Tuning the maximum zone-centre phonon frequency without LO shift of InAs (wurtzite) by varying the biaxial strain in the (0001) plane

The aim of this part was to find the biaxial strain in the (0001) plane at which the maximum zone-centre phonon frequency without LO shift of InAs (wurtzite) reached 206.60 cm⁻¹, within 0.40 cm⁻¹. To answer this, calculations were run with PBEsol in GPAW. Calculations could be done only for the settings -0.5, 0, +0.5 and +1 %, and no values between or beyond these were available.

I started at 0 %, which gave 212.76 cm⁻¹. The value was above the target. Since one run could not show the direction, a second run was made at +1 %, which gave 206.68 cm⁻¹. This result was close enough to the target of 206.60 cm⁻¹, and the search was stopped after two runs.